Among 10 crystals of space group Imma, one with a shear modulus of 197.9 GPa, within 3.0 GPa, was sought. Candidates were calculated one after another with PET-MAD-S 1.6+D3(BJ) in UPET. For reference, the candidates' mean nearest-neighbour distances from earlier calculations were as follows.

```
candidate	mean nearest-neighbour distance (Å)
LiBiTeO6	2.01
HfSnS4	2.55
LiWAsO6	1.90
Si2SnN4	1.86
ZnCdGeS4	2.42
LiWBiO6	2.00
LiMoBiO6	2.00
LiBiI4	3.01
ZrHfSi2S2	2.59
ZnCdSiS4	2.35
```

Among crystals of space group Imma, a larger mean nearest-neighbour distance had mostly gone with a lower shear modulus in earlier results. The search used this as a guide, within crystals of space group Imma only.

1. The first candidate was ZnCdSiS4, with a calculated shear modulus of 26.6 GPa.
2. Below target, so the search moved to a smaller mean nearest-neighbour distance: Si2SnN4 (1.86 Å) gave 199.6 GPa.

The match was found here, after two runs.